The question here concerns TiSi2O6 (C2): for what biaxial strain in the (100) plane is its electronic permittivity equal to 2.856, within 0.005? I address it with PBEsol, as implemented in VASP 6.6.1. The available data are limited to the settings -1, 0, +1 and +2 %.

A first calculation at 0 % yields 2.885. As the value is too high and its dependence on the setting is not yet known, I made a second run at +2 %. It gives 2.828. The straight line through the previous two results meets the target near +1.0 %. I chose +1 % as the closest setting and obtained 2.857. The result falls within the tolerance, and three runs were enough to reach it.

I summarise the runs of this section in the table below, keeping the order in which they were done.

```
strain (%)  electronic relative permittivity
0                                      2.885
2                                      2.828
1                                      2.857
```